# Crystals of space group Fm-3m that contain fluorine: which one has the wanted density

The target is a density of 5.718 g/cm³, with a tolerance of 0.100 g/cm³. There are 12 crystals of space group Fm-3m that contain fluorine to choose from. Each density comes from a PBEsol calculation in GPAW 26.7.0. Each candidate has a known mean atomic mass. These values are listed here.

```
candidate  mean atomic mass (u)
PbF3                       66.0
K2CoAgF6                   35.9
Cs2AgBiF6                  69.7
Cs2KAgF6                   52.7
Cs2GeF6                    50.3
Rb2KBiF6                   53.3
Na3YF6                     27.2
Rb2SiF6                    34.8
Cs2NaAgF6                  51.1
GaInTl2F6                  70.7
Cs2RbAgF6                  57.3
NaMoF6                     29.1
```

Earlier results for crystals of space group Fm-3m that contain fluorine show a trend. Those with a higher mean atomic mass mostly have a higher density. This trend guides the choice of candidates.

1. For Cs2KAgF6, the first candidate, the density is 4.544 g/cm³.
2. This lies below the target. Next is Cs2AgBiF6, whose mean atomic mass is higher, at 69.7 u. Its result is 5.726 g/cm³.

The result is within the tolerance of the target. This crystal is the answer, found after two runs.